# Tuning the mean nearest-neighbour distance of Co3NiSi4 (R3) by pressure

This exercise finds the pressure giving Co3NiSi4 (R3) a mean nearest-neighbour distance of 2.280 Å, within 0.001 Å. All runs are LDA calculations in CP2K. The calculations can be set up for the following settings and no others: 0, 1.5, 3 and 6 GPa.

A first run at 0 GPa returns 2.287 Å.

The value so far is too high. Since pressure usually brings the atoms closer together, the next run uses 3 GPa. It gives 2.280 Å. This falls within the tolerance. The search is complete after two runs.